The question is which of 12 crystals of two elements has a density of 8.80 g/cm³, within 0.30 g/cm³. The density is calculated with PBE in VASP, for one candidate at a time.

For each candidate, the known mean atomic mass is listed below.

| candidate | structure | mean atomic mass (u) |
|---|---|---|
| TaSi2 | I4/mmm | 79.04 |
| MoSi2 | I4/mmm | 50.71 |
| Si11Pb | Cm | 43.01 |
| Rb2S3 | Cmc2_1 | 53.42 |
| Zn8Cu5 | I-43m | 64.67 |
| Si2Ge3 | R3m | 54.81 |
| AuSn3 | Fm-3m | 138.28 |
| VF3 | R-3c | 26.98 |
| TiAl2 | I4_1/amd | 33.94 |
| LuRu5 | P6/mmm | 113.39 |
| MoP | NiAs type | 63.46 |
| RbCl | P6_3/mmc | 60.46 |

Among crystals of two elements, the mean atomic mass and the density mostly rise together. So a higher mean atomic mass points to a higher density. This guides the next choice.

The first calculation is for Rb2S3. Its density is 2.76 g/cm³. This lies below the target. A crystal with a higher mean atomic mass is tried next: LuRu5, at 113.39 u. The result is 11.30 g/cm³. The result is too high. The next candidate is TaSi2, with a lower mean atomic mass of 79.04 u. It gives 8.89 g/cm³. The value is close enough to 8.80 g/cm³. This crystal is therefore the answer.